The density of Si3PbC4 (P3m1) as a function of strain along [11-20] under uniaxial stress

For Si3PbC4 (P3m1) I wanted the strain along [11-20] under uniaxial stress at which the density reaches 5.722 g/cm³, within 0.004 g/cm³. I searched for it with AM05 calculations in SIESTA. The settings are limited to -0.75, 0, +0.75 and +1.5 %, so any run has to use one of them.

The search began at 0 %, with a result of 5.753 g/cm³.

The current value is too high. Stretching a crystal usually lowers its density, so I chose +1.5 % as the next setting. It gave 5.695 g/cm³.

Drawing a straight line through the last two results, I expected the target near +0.80 %. The closest setting I could use was +0.75 %, which gave 5.724 g/cm³.

Since this lies within the tolerance, no further runs were needed. The search took three runs in total.

All runs mentioned so far are listed below in the order in which they were run.

| strain (%) | density (g/cm³) |
|---|---|
| 0 | 5.753 |
| 1.5 | 5.695 |
| 0.75 | 5.724 |